## Screening crystals that contain boron for a given Debye temperature

Which of 11 crystals that contain boron has a Debye temperature of 1014 K, within 20 K? The Debye temperature is calculated for one candidate at a time with MACE-MPA-0 in MACE. Previous calculations supply the following values of mean nearest-neighbour distance:

```
candidate          mean nearest-neighbour distance (Å)
WB4 (Immm)                                        1.90
GaB2PN2 (I-4m2)                                   1.76
Mg3B2S6 (Pnnm)                                    2.03
MnCoB2 (P2_1/m)                                   1.95
Al3B2Sb4As (Imm2)                                 2.43
V3MnAl2B4 (Cm)                                    2.04
FeNiB (Amm2)                                      2.13
FePdB2 (Imma)                                     2.02
Al4B4As3P5 (P3m1)                                 2.17
AlBO3 (R-3c)                                      1.50
B2CS (I-42d)                                      1.75
```

Earlier results for crystals that contain boron show that those with a larger mean nearest-neighbour distance mostly have a lower Debye temperature. This guides the choice among the candidates. The first candidate is GaB2PN2, with a Debye temperature of 713 K. To raise the result, we choose AlBO3, whose mean nearest-neighbour distance of 1.50 Å is smaller. The calculation gives 997 K. Its value matches the target of 1014 K within the tolerance, so this is the crystal the search looked for.